We search 13 crystals of three elements for one with a linear thermal expansion coefficient at 300 K of 19.67 ×10⁻⁶/K to within 0.50 ×10⁻⁶/K, computing each candidate in turn with PBEsol in Quantum ESPRESSO.

The table lists the Debye temperature for every candidate, taken from previous calculations.

| candidate | elastic Debye temperature (K) |
|---|---|
| In2AsP (I-42d) | 262.4 |
| Al4As3P (P-43m) | 410.2 |
| GaAlAs2 (R3m) | 353.4 |
| NbAlRu2 (P4/mmm) | 488.1 |
| AlCuRh2 (P4/mmm) | 433.5 |
| Sc3Au2Pt (P-3m1) | 248.5 |
| La4AsP3 (Pm-3m) | 314.0 |
| TaSiAs (P4/nmm) | 439.7 |
| Ba2TeS (P4/mmm) | 207.7 |
| CdPtF6 (R-3) | 215.2 |
| YPtSb (half-Heusler) | 273.6 |
| Li2AlPt (F-43m) | 331.7 |
| Al2NiRh (P4/mmm) | 494.1 |

Guided by earlier results for crystals of three elements, in which the linear thermal expansion coefficient at 300 K is mostly smaller where the Debye temperature is higher, the search proceeds accordingly.

We start with YPtSb, which gives 9.41 ×10⁻⁶/K.

The value is too low. Next comes Ba2TeS, with a lower Debye temperature of 207.7 K, giving 19.41 ×10⁻⁶/K.

No further candidates need to be examined, since this crystal meets the tolerance.